Aim: to find the share of Ag replaced by Pt at which the lattice parameter c of Al2AgAu (P-1) reaches 6.420 Å, within 0.009 Å. Method: PET-OMat-S calculations in UPET 0.3.1. Calculations can be carried out at the following settings only: 0, 25, 50, 75 and 100 %.

An initial run at 100 % returns 6.362 Å. Since the result at the extreme setting was already too low, the search continues on the one remaining side with 50 %, which gives 6.441 Å.

A straight line through the last two runs reaches the target at about 63 %. The nearest available setting is 75 %, which gives 6.394 Å. At this point the search stops without success. The results for the adjacent settings 50 % and 75 % lie on either side of the target of 6.420 Å, but neither is within the tolerance. Setting 50 % is the closer, with 6.441 Å. Drawing a straight line between the two results gives about 61 % for the target.